Search over share of Ti replaced by Sc for a target mean nearest-neighbour distance in Ti (hcp)

Objective: a mean nearest-neighbour distance of 3.0939 Å ± 0.0100 Å for Ti (hcp), reached by adjusting the share of Ti replaced by Sc. Method: PBEsol, run in Quantum ESPRESSO. The search is confined to 0, 12.5, 50 and 87.5 %, since runs are possible at these settings only.

A first run at 0 % gives a value of 2.8398 Å. Setting 50 % was chosen next. The first run, at the end of the available range, had given a value below the target, which leaves only settings on one side. The run with 50 % gives 2.8882 Å. Not far enough yet. At 87.5 %, further along, the value is 3.0955 Å. This agrees with the target within tolerance, which ends the search.